Matching a given defect formation energy among tin vacancies

The defect formation energy of 8 tin vacancies is calculated one candidate at a time, with r2SCAN in VASP, until one comes within 0.07 eV of 2.37 eV.

The candidates and their outward shifts of the neighbours, taken from earlier calculations, are as follows.

```
candidate   crystal structure                                                      defect  mean outward shift of neighbours (Å)
Si4GeSn2C5               P3m1                  Sn vacancy (site 2 of 2), cell of 35 atoms                                 0.093
ZrTiPt2Sn2                R3m                  Sn vacancy (4-fold site), cell of 23 atoms                                 0.018
ZrTiSn2S8                C2/m                                Sn vacancy, cell of 23 atoms                                -0.183
Mn2AlGaSn2               P4mm  Sn vacancy (next to 4 Al, 1 Ga and 4 Mn), cell of 23 atoms                                -0.043
Zn2Sn3O8               P6_3mc                                Sn vacancy, cell of 25 atoms                                 0.111
Zr6AlSn                  Pm-3                                Sn vacancy, cell of 31 atoms                                -0.009
Sn                    diamond                                Sn vacancy, cell of 31 atoms                                -0.539
Sr2SnS4                  Ama2                                Sn vacancy, cell of 27 atoms                                -0.611
```

Previous results for tin vacancies show outward shift of the neighbours and defect formation energy rising together in most cases, those with a larger outward shift of the neighbours having a higher defect formation energy. This was used to direct the search. The first calculation, for the Sn vacancy in ZrTiSn2S8, yields a defect formation energy of 2.69 eV. This result is too high, so a crystal with a smaller outward shift of the neighbours is taken next: the Sn vacancy in Sn, with -0.539 Å. It gives 2.39 eV. This crystal is therefore the one sought.